This section describes how I searched for the strain along [100] under uniaxial stress at which the minimum direct gap of ZrTiI2N2 (Pmm2) equals 0.402 eV within 0.008 eV, with calculations at the PBE+D3(BJ) level in VASP. Only -2.4, -1.6, -0.8 and 0 % can be used as settings.

Starting at 0 %, I obtain 0.425 eV.

First run: an extreme setting, and the value is too high. There is nothing further out in that direction, so the search moves the other way. -0.8 % gives 0.385 eV. Between the neighbouring settings -0.8 % and 0 % the result crosses the target of 0.402 eV, but neither run falls within the tolerance. Of the two, -0.8 % is closer, at 0.385 eV. Interpolating linearly, I estimate that the target would be reached at about -0.46 %.